# Searching over the pressure for a target shortest interatomic distance in V3Si (Pm-3n)

In this example we ask at which pressure the shortest interatomic distance of V3Si (Pm-3n) reaches 2.220 Å, within 0.008 Å. We answer the question with calculations using PBE in the unnamed plane-wave code. In the present case, a calculation can be run at -2, -1, 0, 1.8, 4.2, 9, 18, 30, 45 and 60 GPa only.

At 0 GPa, the calculated value is 2.351 Å. Our result is too high, and we use what is known to decide the next step. As pressure usually brings the atoms closer together, the appropriate setting is 9 GPa. With it we obtain 2.317 Å.

A linear estimate from the last two runs places the target near 34.7 GPa. The closest setting we can use is 30 GPa, and there the result is 2.257 Å. If we draw a straight line through the last two runs, it meets the target at roughly 42.9 GPa. We therefore take the nearest available setting, 45 GPa, and obtain 2.223 Å. The result meets the target of 2.220 Å within the tolerance, and no further runs are needed.

The table below lists all the runs described above, in the order in which they were carried out.

```
pressure (GPa)  shortest distance (Å)
0                               2.351
9                               2.317
30                              2.257
45                              2.223
```